Calculations with PET-OMat-S (UPET) were used to establish which biaxial strain in the (0001) plane brings the in-plane stress of CaYMg4 (P-6m2) to -1.06 GPa, with a tolerance of 0.10 GPa. At -1.6, -0.8, +0.8 and +1.6 %, and at no other setting, runs could be performed.

A value of 0.57 GPa is obtained in the first run, at +0.8 %. So far the result is too high, and more stretching needs more tensile stress. The search therefore moves to -0.8 %, where the value is -0.62 GPa.

Next, -1.6 % is chosen as the available setting nearest to -1.39 %, where a straight line through the last two results meets the target. It gives -1.30 GPa. No available setting meets the target. Between the neighbouring settings -1.6 % and -0.8 % the results bracket -1.06 GPa, but both lie outside the tolerance. Linear interpolation gives about -1.32 % for the target, and the closest result is that of -1.6 %, at -1.30 GPa.